The aim was to find which of 8 crystals that contain copper had a minimum direct gap of 1.73 eV, within 0.05 eV. The minimum direct gap was calculated with HSE12s in VASP 6.6.1, one candidate at a time. The crystal structures had been relaxed beforehand with r2SCAN.

The mean atomic mass was already known for every candidate, as listed below.

```
candidate,structure,mean atomic mass (u)
ZnCu2GeSe2S2,Pmn2_1,60.90
TaCu3Se4,P-43m,85.93
InCuTe2,P-4m2,108.39
Al2CuAgO4,P-6m2,36.17
InCuSe2,P-4m2,84.08
Al4Cu2AsPSe4,C222,54.73
CuInS2,P-4m2,60.62
In4Cu2AsPSe4,C222,84.01
```

Since earlier results for crystals that contain copper had mostly paired a higher mean atomic mass with a smaller minimum direct gap, this relation was used to pick the next candidate.

The search started with In4Cu2AsPSe4, for which the result was 0.83 eV. This was too low, so a crystal with a lower mean atomic mass came next: ZnCu2GeSe2S2, with 60.90 u. It gave 1.72 eV. The result matched the target of 1.73 eV within the tolerance, so this crystal was the one sought.